Our goal here: a minimum direct gap of 1.620 eV for GaP (R-3m), within 0.003 eV, by choosing the right biaxial strain in the (0001) plane. All runs are done with r2SCAN in GPAW 26.7.0. You can pick from -1.5, -0.75, 0, +0.75 and +1.5 %, and no other settings are possible for the runs.

The first run, at -1.5 %, gives 1.626 eV. The first run, at the outermost setting, gave a value that is too high. With that, the search can only move in one direction. Next comes 0 %, with a result of 1.571 eV. Since the target falls between the runs at -1.5 % and 0 %, the next run is at -0.75 %, between the two. The result is 1.619 eV. That falls within the tolerance, so the search is finished. Between the runs, an interpolation puts exactly 1.620 eV at roughly -0.857 %.